At which strain along [1-100] under uniaxial stress does CdCl2 (R-3m) have a transverse strain of -0.404 %? A deviation of up to 0.050 % is accepted. The search uses PBE+D3(BJ) calculations run in VASP. Only the settings -1.5, -0.75, +0.75 and +1.5 % are available for runs.

The first run is made at -1.5 %. It gives 0.511 %. The current value is too high. It is known that a crystal that is stretched in one direction usually shrinks across it. The next setting is chosen on that basis. The run uses -0.75 %. It gives 0.257 %. A straight line through the last two runs reaches the target at about +1.20 %. The nearest available setting is +1.5 %. It gives -0.492 %. The target is enclosed by the runs at -0.75 % and +1.5 %. The next run is placed at +0.75 %. The result is -0.246 %. Between +0.75 % and +1.5 % there is no further setting. Their results enclose the target of -0.404 %. Each result is outside the tolerance. The nearest is +1.5 %. It gives -0.492 %. The target would be reached at about +1.23 % on a straight line.